This search targets a volume per atom of 17.59 Å³ (within 0.06 Å³) for Mo4SeS7 (Pm), varying the biaxial strain in the (001) plane. All runs use PBE+D3(BJ) in VASP. Runs can be performed at -4.5, -3, -1.5 and 0 %, but not at any intermediate setting.

We start at −3 %, which gives 16.73 Å³. The result so far is too low. Since stretching a crystal usually gives it more volume, we move to 0 %, which gives 17.58 Å³. This is within the tolerance, so the search ends here after two runs.